The question is which of 13 crystals of space group R3m that contain carbon reaches a lattice parameter a of 2.7562 Å, with a tolerance of 0.0400 Å. Candidates are calculated individually with rev-vdW-DF2 in Quantum ESPRESSO.

The candidates and their known mean atomic mass are as follows.

```
candidate    mean atomic mass (u)
Ti4GeC2                     41.16
GeSnPbC                    102.64
Ta2Si3Sn2C3                 71.96
SiGe6C3                     49.99
In4SnC2                     86.00
SnGeSiC                     57.86
SnB4C2                      26.57
SiPb6C3                    130.73
WC                          97.93
Si3Sn2Pb2C3                 77.21
TaSiSnC                     84.94
Si2SnC                      46.72
GePb5C4                    115.67
```

Among crystals of space group R3m that contain carbon, a higher mean atomic mass has mostly gone with a larger lattice parameter a in earlier results. The choice of candidates follows this trend. TaSiSnC is calculated first and gives 3.0850 Å. The value exceeds the target, so the search moves to a lower mean atomic mass. SnGeSiC, at 57.86 u, gives 3.1045 Å. The rule of thumb fails for SnGeSiC, whose result lies further from the target. The mean atomic mass is thus not decisive on its own, and further candidates are calculated. Since the value is above the target, a crystal with a lower mean atomic mass is chosen next. This is SnB4C2 (26.57 u), which gives 2.7814 Å. This is within the tolerance. The search ends after three runs with this crystal.